Our task is to find the strain along [111] under uniaxial stress at which AlIn3P4 (P-43m) has a minimum direct gap of 2.687 eV, within 0.004 eV. We shall do this by running PBE0 calculations in PySCF 2.15.1. Note for beginners: the structures were not relaxed with the same method. That step was done beforehand with r2SCAN. Runs are possible at -3, -2, -1 and 0 %, and at no other settings in between or beyond these.

Starting at 0 %, we obtain 2.706 eV.

Our first run sat at one end of the range of settings, and the value it gave was too high. The only way forward is towards the other end, so we try -2 % next and obtain 2.659 eV.

Using a linear estimate based on the last two runs, the target should lie at about -0.8 %. We try -1 %, the nearest available setting, which gives 2.688 eV.

This is within the tolerance, so the search ends here.